**Adjusting the strain along [1-100] under uniaxial stress to reach a target volume per atom in Al4AsP3 (R3m)**

In this example, the strain along [1-100] under uniaxial stress is sought at which the volume per atom of Al4AsP3 (R3m) reaches 21.273 Å³, within 0.020 Å³. The question is answered by calculations with PBE in VASP. Runs are restricted to a fixed set of settings, namely -3, -2, -1 and 0 %.

First, the calculation is run at -3 %, giving 21.175 Å³. A value that is too low has been obtained. As stretching a crystal usually gives it more volume, the next run is made at -2 %. This run yields 21.282 Å³. The required accuracy has been reached, and the search is finished with two runs. If the runs are interpolated, exactly 21.273 Å³ would be reached at about -2.08 %.